For HfB2 (P6/mmm), the density should reach 10.718 g/cm³, within 0.020 g/cm³. The biaxial strain in the (0001) plane needed is found with MACE-MPA-0 in MACE. Calculations are available only at 0, +0.8, +1.6 and +2.4 %.

The first run, at 0 %, gives 11.093 g/cm³. The value so far is too high. Since stretching a crystal usually lowers its density, the next setting is +0.8 %, which gives 10.970 g/cm³. By a straight line through the last two points the target lies at about +2.44 %. The run at +2.4 %, nearest to it, gives 10.727 g/cm³. This meets the target of 10.718 g/cm³ within the tolerance after three runs.